A crystal with a bulk modulus of 206 GPa, to within 3 GPa, is to be found among 12 crystals of space group P3m1 that contain platinum. Each candidate is calculated in turn with PET-OMat-S in UPET. The formation energy of each candidate, known from earlier calculations, is listed in the following table.

| candidate | formation energy (eV/atom) |
|---|---|
| Ti3Pt3SiGe2 | -0.90 |
| Co6Pt2SiGe3 | -0.19 |
| Fe3Ni2Pt | -0.04 |
| NiPtRh2 | 0.04 |
| MnNiPt | -0.08 |
| CoNiPt | 0.00 |
| Co2NiPt | 0.01 |
| CoPt2Mo3Si3 | -0.14 |
| CoNiPt2 | 0.00 |
| AlCuPt | -0.36 |
| AlNiPt | -0.45 |
| Co2Pt2SiGe | -0.30 |

For crystals of space group P3m1 that contain platinum, earlier results indicate that the formation energy and the bulk modulus mostly rise together. Candidates were therefore chosen on this basis.

First, AlCuPt is calculated, giving a bulk modulus of 144 GPa. A crystal with a higher formation energy is required, as the last value is too low. NiPtRh2, whose formation energy is 0.04 eV/atom, yields 227 GPa. A straight line through the last two results puts the target at a formation energy of about -0.06 eV/atom. Of the remaining candidates, Fe3Ni2Pt comes closest (-0.04 eV/atom), and it gives 179 GPa. A straight line through the last two results puts the target at a formation energy of about 0.01 eV/atom. Of the remaining candidates, Co2NiPt comes closest with 0.01 eV/atom, and it gives 208 GPa. The target of 206 GPa is matched within the tolerance by this crystal, and the search was closed after four runs.